## Searching crystals that contain antimony for a target shear modulus

We screen 13 crystals that contain antimony for a shear modulus of 24.4 GPa, with a tolerance of 0.8 GPa. Each calculation uses PET-OMAD-S in UPET and treats a single candidate. Previous calculations provide the volume per atom for all candidates. The table below collects them.

| candidate | volume per atom (Å³) |
|---|---|
| WSb2O6 (Aea2) | 13.500 |
| Al2InBSb4 (P3m1) | 27.396 |
| NiCuSb2 (P-3m1) | 17.897 |
| Ga3In2Sb3N8 (Pm) | 14.848 |
| Ga6Sb5P (Cm) | 26.922 |
| Ti5AlSb2 (I4/mcm) | 17.347 |
| MgHfSb2 (R-3m) | 24.777 |
| Zn2SnPbSb2As2 (P1) | 28.538 |
| In4SbAsP2 (Cm) | 28.171 |
| Mg4AlSb (R-3m) | 24.852 |
| Al4SbAs3 (I-42m) | 24.337 |
| Al3GaSb4 (I-42m) | 28.986 |
| Ga2In2SbAs3 (Pmm2) | 26.827 |

Earlier results for crystals that contain antimony show that a larger volume per atom mostly goes with a lower shear modulus. This trend guides the choice of candidates. Ga2In2SbAs3 is calculated first. The result is 26.4 GPa. This exceeds the target. The next candidate has a larger volume per atom. We choose In4SbAsP2, with 28.171 Å³, which yields 24.9 GPa. This lies within the tolerance, so this crystal is the one looked for.